Which of the crystals of two elements has the wanted volume per atom?

The search covers 11 crystals of two elements, looking for a volume per atom of 16.45 Å³ within 1.00 Å³. I calculated the volume per atom for one candidate at a time, with PBE in VASP 6.6.1.

The mean atomic mass of every candidate was known beforehand. Here it is:

| candidate | structure | mean atomic mass (u) |
|---|---|---|
| OsTe | P4/mmm | 158.9 |
| Cs3Pr | Fm-3m | 134.9 |
| SiGe4 | Cmmm | 63.7 |
| Al3H8 | P-3m1 | 8.1 |
| InW | zinc blende | 149.3 |
| Nb4O3 | Pm-3m | 59.9 |
| Hg2S | F-43m | 144.4 |
| HfC5 | R-3m | 39.8 |
| Ta3F | P6_3/mmc | 140.5 |
| Ti3Al | Cu3Au type | 42.6 |
| B3N | ReO3 type | 11.6 |

For crystals of two elements, earlier results suggest a trend: the mean atomic mass and the volume per atom tend to rise together, so those with a higher mean atomic mass mostly have a larger volume per atom. This guides which one to pick. For the first run I took SiGe4, and the result is 26.40 Å³. That is too high, so the next candidate should have a lower mean atomic mass: HfC5, with a mean atomic mass of 39.8 u. It gives 9.43 Å³. The last two results, joined by a straight line, reach the target at a mean atomic mass near 49.7 u. Ti3Al is the nearest remaining candidate, at 42.6 u, and comes out at 16.62 Å³. This is close enough to the target of 16.45 Å³, so the search ends here, after three runs.